The question to be answered is which of 11 crystals of space group Fm-3m has a mean nearest-neighbour distance of 3.09 Å, within 0.04 Å. The mean nearest-neighbour distance is calculated for one candidate at a time with PBE in GPAW 26.7.0.

The following table gives the known mean atomic mass of every candidate.

\begin{tabular}{lr}
\hline
candidate & mean atomic mass (u) \\
\hline
Ba2TaAlO6 & 57.9 \\
Mo3Si & 79.0 \\
K2WBr6 & 82.4 \\
VCrCl2F6 & 28.8 \\
Cs2GePbCl6 & 75.8 \\
Li2AlInI6 & 91.7 \\
LaCl3 & 61.3 \\
RbKCa2F6 & 31.9 \\
Sr3Cd & 93.8 \\
Li3Sb & 35.6 \\
FeSi3 & 35.0 \\
\hline
\end{tabular}

Earlier results for crystals of space group Fm-3m show a tendency for a higher mean atomic mass to go with a larger mean nearest-neighbour distance, and this tendency guides the search.

The search is begun with RbKCa2F6, for which 2.44 Å is obtained.

A value below the target calls for a crystal with a higher mean atomic mass. The choice falls on LaCl3 (61.3 u), which yields 3.09 Å.

The crystal sought has thus been found, after two runs.